**Searching crystals that contain germanium for a target maximum zone-centre phonon frequency without LO shift**

This search covered 17 crystals that contain germanium and sought a maximum zone-centre phonon frequency without LO shift of 421.0 cm⁻¹, within 30.0 cm⁻¹. Each candidate was calculated individually with SevenNet-l3i5 using SevenNet. The table below gives the known mean atomic mass of each candidate.

```json
[
  {"candidate": "SiGeP2O (P2_1)", "mean atomic mass (u)": 36},
  {"candidate": "ZnGe2O5 (Cmcm)", "mean atomic mass (u)": 36},
  {"candidate": "ZnGeSbP (I2_12_12_1)", "mean atomic mass (u)": 73},
  {"candidate": "Si8Ge3Sn (P3m1)", "mean atomic mass (u)": 47},
  {"candidate": "Ru4GeC3 (R3m)", "mean atomic mass (u)": 64},
  {"candidate": "ZrSiGeS6 (P2)", "mean atomic mass (u)": 43},
  {"candidate": "HfTiSi3Ge (C2)", "mean atomic mass (u)": 64},
  {"candidate": "NiRuGe2 (Pmn2_1)", "mean atomic mass (u)": 76},
  {"candidate": "HfTiSi2Ge2 (C2)", "mean atomic mass (u)": 71},
  {"candidate": "TaNb3Zn2Ge4Sb2 (I4mm)", "mean atomic mass (u)": 94},
  {"candidate": "Si5Ge3 (Amm2)", "mean atomic mass (u)": 45},
  {"candidate": "NiPt7Si4Ge4 (Pm)", "mean atomic mass (u)": 114},
  {"candidate": "Ir2SiGe (Pmn2_1)", "mean atomic mass (u)": 121},
  {"candidate": "La2SiGeO7 (Cm)", "mean atomic mass (u)": 45},
  {"candidate": "Sc2GeTe2Se2 (I-4m2)", "mean atomic mass (u)": 82},
  {"candidate": "Ga2SiGeO7 (Cm)", "mean atomic mass (u)": 32},
  {"candidate": "Mg4GeC (P4/mmm)", "mean atomic mass (u)": 30}
]
```

For crystals that contain germanium, earlier results indicated that the maximum zone-centre phonon frequency without LO shift was mostly lower when the mean atomic mass was higher. The choice of candidates followed this trend. The search started with HfTiSi3Ge and obtained 385.3 cm⁻¹. To raise the result, we selected Si8Ge3Sn, whose mean atomic mass of 47 u was lower, and obtained 433.4 cm⁻¹. This value fell within the tolerance, so the crystal was accepted and the search was concluded.